Using GPAW 26.7.0 at the PBEsol level, we looked for a crystal among 9 crystals of space group Pm-3m that contain carbon whose density of states near the Fermi level is 0.286 states/eV per atom, within 0.030 states/eV per atom, one calculation at a time. The geometries used here come from an earlier relaxation with PBE. The candidates with their known mean atomic mass:

| candidate | mean atomic mass (u) |
|---|---|
| Cu3HgC | 80.6 |
| Mn3GaC | 49.3 |
| LiCo3C | 39.1 |
| Fe4C | 47.1 |
| Co3SnC | 61.5 |
| ZnCo3C | 50.8 |
| MgNi3C | 42.5 |
| MgCo3C | 42.6 |
| MgAg3C | 72.0 |

Among earlier results for crystals of space group Pm-3m that contain carbon, those with a higher mean atomic mass mostly have a lower density of states near the Fermi level, which guides the choice here.

1. We began with Fe4C, which gives 1.040 states/eV per atom.
2. Too high. A higher mean atomic mass should help, so Cu3HgC (80.6 u) comes next, giving 0.296 states/eV per atom.

So this is the one, and the search is complete after two runs.